We search for the biaxial strain in the (010) plane that gives NiPtSiGe (P4mm) a volume per atom of 14.13 Å³ within 0.02 Å³. The volume per atom is calculated with PET-OMat-S in UPET 0.3.1. Only the settings 0, +1.5, +3 and +4.5 % are available for calculation.

At +1.5 %, the first run yields 14.23 Å³. The search has so far given a value that is too high. We used the fact that stretching a crystal usually gives it more volume to choose the next setting. That setting is 0 %. The result is 14.12 Å³. This result matches the target of 14.13 Å³ within the tolerance. The search ends here, after two runs.